## Finding the pressure that gives HfSnO4 (R-3m) a wanted mean nearest-neighbour distance

We look for the pressure that brings the mean nearest-neighbour distance of HfSnO4 (R-3m) to 2.174 Å, allowing a deviation of 0.003 Å. The runs are SevenNet-l3i5 calculations carried out in SevenNet. Here the available settings are 0, 5, 10, 15 and 20 GPa, and results exist for no others.

A first calculation at 5 GPa yields 2.188 Å. We know that pressure usually brings the atoms closer together. With the value so far too high, this tells us to continue with 15 GPa, and that run yields 2.163 Å.

Taking the last two runs as points on a straight line puts the target at roughly 10.6 GPa. Running at 10 GPa, as near to that as the settings allow, gives 2.175 Å. That is close enough to the target, and the search is complete after three runs.